The task: find, among 11 sheets that contain sulfur, one with an electron affinity of 5.9 eV, to within 0.1 eV. Each candidate is calculated separately with PBE in CP2K. We already know the band gap of every candidate from earlier calculations. Here they are.

| candidate | band gap (eV) |
|---|---|
| Sn3Se2S2O2 | 1.547 |
| ZrHfSeS5 | 1.046 |
| LaBiSeSO | 0.925 |
| Cu2MoS4 | 1.231 |
| ZrHf2TiS8 | 0.725 |
| VS2 | 0.000 |
| ZrTi3S8 | 0.253 |
| Zr3Se5S | 0.597 |
| W3Te2S4 | 1.478 |
| BiSb3Te4S2 | 0.766 |
| Sb2Te2S | 0.745 |

For sheets that contain sulfur, a larger band gap mostly means a smaller electron affinity. We use this to choose the next candidate.

For Cu2MoS4, the first candidate, the electron affinity is 4.4 eV.

Below the target. Next candidate: ZrTi3S8, with a smaller band gap of 0.253 eV. Result: 5.9 eV.

So the search ends with this crystal, close enough to 5.9 eV.